The Fermi velocity of ZnSe (rock salt) depends on the pressure. We look for the pressure at which it equals 4.629 ×10⁵ m/s, within 0.020 ×10⁵ m/s. All runs use MS-PBEl in VASP 6.6.1. The calculations are limited to the settings 0, 2, 4 and 8 GPa.

A first calculation at 0 GPa yields 4.491 ×10⁵ m/s.

A first result below the target at the outermost setting leaves only one direction open. The search therefore turns to 2 GPa and finds 4.627 ×10⁵ m/s. That completes the search. The answer is 2 GPa, with a value of 4.627 ×10⁵ m/s, after two runs.